For MgPbSeS (R3m), we look for the strain along [0001] under uniaxial stress at which the minimum direct gap equals 1.227 eV within 0.020 eV. Each run uses vdW-DF-cx in Quantum ESPRESSO 7.5. The crystal structures used here come from an earlier relaxation with PBEsol. We can run the calculation only at -2.4, -1.2, 0, +1.2 and +2.4 %.

At 0 %, the starting point, the calculation yields 1.145 eV. The value falls short of the target, and one point alone gives no direction. We therefore run at +2.4 % and find 1.303 eV. A straight line through the last two runs reaches the target at about +1.2 %. The nearest available setting is +1.2 %, and it gives 1.224 eV. This lies within the tolerance, and the search ends after three runs.

For reference, the next table gathers all of these runs in the sequence in which they were performed.

```
strain (%)	minimum direct gap (eV)
0	1.145
2.4	1.303
1.2	1.224
```